The task is to find which of 13 crystals that contain germanium comes to a band gap of 3.95 eV, allowing 0.10 eV. The candidates are calculated with r2SCAN in VASP, one at a time. The crystal structures used here had been relaxed beforehand with a different method, PBEsol.

Before the search starts, the mean atomic mass of each candidate is known. The values are given below.

| candidate | structure | mean atomic mass (u) |
|---|---|---|
| CoPdSiGe | Pmn2_1 | 67 |
| SiGe | Cc | 50 |
| Co3NiSi3Ge | Pm | 49 |
| Ge2PbSe3 | Immm | 98 |
| Hf3GeO8 | C2/m | 61 |
| CoNi3Ge4 | Pm | 66 |
| HfGeO4 | Pmn2_1 | 53 |
| Si3GeSn2 | Cm | 66 |
| HfSiGe2O8 | P3m1 | 40 |
| GeSnTeS | P4mm | 88 |
| BaIn2SiGe | I4mm | 94 |
| ZrTiGePbO6 | Pmm2 | 51 |
| IrRuSiGe | P4mm | 99 |

Earlier results for crystals that contain germanium show that those with a higher mean atomic mass mostly have a lower value of the band gap. This was used to guide the choice of candidates. The first candidate is Si3GeSn2, and its band gap comes out as 0.38 eV. This is too low, so the next candidate has a lower mean atomic mass: HfSiGe2O8, with 40 u. It gives 3.98 eV. This is within the tolerance of the target, so this crystal is the one that was looked for.